## Search over pressure for the density of SiGe2C (Pmm2)

Target: density of 4.637 g/cm³ for SiGe2C (Pmm2), within 0.020 g/cm³. Setting to vary: pressure. Calculations with PBEsol in VASP 6.6.1. Settings are limited to 0, 2.5, 5 and 7.5 GPa. Other values cannot be run.

Initial setting 5 GPa. Got 4.851 g/cm³. The result is too high. From physics, pressure raises the density. So the search goes to 0 GPa. It gives 4.644 g/cm³. This meets the target of 4.637 g/cm³. Done after two runs.